Using VASP and PBEsol, we look for the biaxial strain in the (001) plane at which the calculated minimum direct gap of SiCN2 (Pmn2_1) equals 1.94 eV, allowing a deviation of 0.03 eV. The set of possible settings is fixed: runs can be made at 0, +1, +2 and +3 %, but not at any other value.

We begin with a run at +3 %, which gives 1.76 eV. Run one took an extreme setting and fell short. Settings on one side are all that is left. Trying +2 % gives 1.93 eV. That is close enough to the target of 1.94 eV, and the search stops after two runs.